The search looks among 13 crystals that contain aluminium for one with a band gap of 4.6 eV, within 0.2 eV. Candidates are calculated one by one with HSE06@PBE in GPAW. Structures used here come from an earlier relaxation with PBE. The candidates and their known mean atomic masses are:

| candidate | structure | mean atomic mass (u) |
|---|---|---|
| CaLiAlF6 | P-31c | 20.89 |
| Al4SbAs3 | P-43m | 56.81 |
| BaHfAl2O6 | R32 | 46.58 |
| Al3Ga2In3N8 | P3m1 | 42.31 |
| AlGa6InN8 | P-42m | 42.01 |
| AlBiO3 | R3c | 56.79 |
| Al2O3 | Fdd2 | 20.39 |
| Al3GaAs2P2 | Fmm2 | 45.31 |
| AlGaAsP | I2_12_12_1 | 50.65 |
| YAl2In2N5 | Cm | 44.25 |
| AlGa3In2As5P | P1 | 72.61 |
| Al2SbAs | P-4m2 | 62.66 |
| Al5GaIn2O12 | P1 | 31.31 |

For crystals that contain aluminium, earlier results link the mean atomic mass to the band gap: where the mean atomic mass is higher, the band gap is mostly smaller. The choice of candidates follows this.

A first calculation for AlGa3In2As5P yields 1.0 eV.

The result falls short of the target. AlGaAsP, whose mean atomic mass is lower at 50.65 u, follows and gives 2.0 eV.

Since the value is below the target, Al5GaIn2O12 is chosen for its lower mean atomic mass of 31.31 u. Its result is 4.6 eV.

This is the crystal that was looked for, and the search ends.